## A search among crystals of space group Cm for a given maximum zone-centre phonon frequency without LO shift

It is asked which of 17 crystals of space group Cm has a maximum zone-centre phonon frequency without LO shift of 646.79 cm⁻¹, within 30.00 cm⁻¹. The maximum zone-centre phonon frequency without LO shift is calculated with PET-OMat-S in UPET for one candidate at a time. The mean nearest-neighbour distance of each candidate is known from earlier calculations and is listed in the table below.

```
candidate	mean nearest-neighbour distance (Å)
Nb3Co6AgW3	2.4910
Ga3InSb3As	2.6242
Si6Sn5C	2.3541
Hg2SeS	2.6326
YScGaN3	2.1537
ZnCu2SnSe3S	2.3828
Ni2SbAs	2.4693
Zn2CdTe3	2.7081
Ba4Y2ScAlSe10	2.7748
Ga2In2SbP3	2.4800
Hg6Te5S	2.7859
Al8GaInAs10	2.4868
Si5SnC4	1.8750
Ta3VN4O4	1.9078
Hf2Pt2SeS7	2.4454
Si4Ge3Sn2C3	2.1017
VSi5SnC5	1.9546
```

Among crystals of space group Cm, earlier results indicate that the maximum zone-centre phonon frequency without LO shift is mostly lower where the mean nearest-neighbour distance is larger. The candidates are selected with this in mind.

The calculation is first performed for Ba4Y2ScAlSe10, yielding a maximum zone-centre phonon frequency without LO shift of 387.34 cm⁻¹.

Since the value falls short of the target, a candidate with a smaller mean nearest-neighbour distance is chosen, namely Nb3Co6AgW3 (2.4910 Å). The calculation yields 372.53 cm⁻¹.

The result obtained for Nb3Co6AgW3 does not follow the expected trend and moves away from the target. Hence the mean nearest-neighbour distance is not all that counts, and additional candidates are calculated. To raise the result, a crystal with a smaller mean nearest-neighbour distance is required, and YScGaN3, with 2.1537 Å, is selected. It gives 631.53 cm⁻¹.

This crystal is therefore the one that was sought, and the search ends.